The question is which of 11 crystals of four elements reaches a maximum zone-centre phonon frequency without LO shift of 288 cm⁻¹ to within 20 cm⁻¹. Candidates are calculated one after another with PET-MAD-S 1.6+D3(BJ) in UPET 0.3.1.

For each candidate, the mean nearest-neighbour distance is already available from previous calculations, as follows.

```
candidate           mean nearest-neighbour distance (Å)
SrCaSbI (P4/mmm)                                 3.1633
Hg5PbSe3S3 (Cm)                                  2.5949
GeSn2Se4S2 (Cm)                                  2.5704
LiTiAlPd (F-43m)                                 2.6384
VInN2Cl2 (Cm)                                    2.0610
Bi6Te3Se4S2 (C2/m)                               2.8699
In6Sb2As3P (Pmm2)                                2.6602
Be3HgSe2S2 (Pmm2)                                2.2106
CdAg2SnTe4 (I-42m)                               2.7772
Li2AgPSe4 (I-42m)                                2.3367
Y3Sc2InN6 (Pm)                                   2.2986
```

Earlier work on crystals of four elements shows that a larger mean nearest-neighbour distance is mostly found together with a lower maximum zone-centre phonon frequency without LO shift, and this is used to direct the search. CdAg2SnTe4 is calculated first, giving a maximum zone-centre phonon frequency without LO shift of 178 cm⁻¹. This is too low, so a crystal with a smaller mean nearest-neighbour distance is taken next: Hg5PbSe3S3, with 2.5949 Å. It gives 285 cm⁻¹. The crystal sought has thus been found, and the search is complete.